Exercise: at which biaxial strain in the (001) plane does the strain normal to the plane of YSc3Al2N6 (C2) reach -0.824 %, within 0.080 %? We answer this with PBE calculations in the unnamed plane-wave code. Consider only -2, -1, +1 and +2 %, since runs at any other setting are not possible here.

At -2 %, the calculation yields 0.816 %. The value so far is too high. Since a crystal that is stretched in a plane usually gets thinner across it, the next setting is +1 %. It gives -0.405 %. A linear estimate based on the last two runs gives about +2.0 %. At +2 %, the nearest available setting, the result is -0.810 %. Since this agrees with the target -0.824 % within the tolerance, the search stops here.